We search for the pressure at which the volume per atom of Nb2VSi5Ge (I4mm) reaches 14.131 Å³ within 0.050 Å³, computing each run with PBE in Quantum ESPRESSO 7.5. We restrict the calculations to the settings 0, 3, 6 and 9 GPa, since the setup admits no others.

Starting at 3 GPa, we find 14.236 Å³. So far the value is too high. We know that pressure lowers the volume per atom. The next run therefore uses 9 GPa and returns 13.788 Å³. The runs at 3 GPa and 9 GPa enclose the target. We place the next run at 6 GPa and get 14.003 Å³. The target of 14.131 Å³ lies between the results for the neighbouring settings 3 GPa and 6 GPa, but neither result falls within the tolerance. The closest is 3 GPa with 14.236 Å³. A straight line between the two results reaches the target at about 4.4 GPa.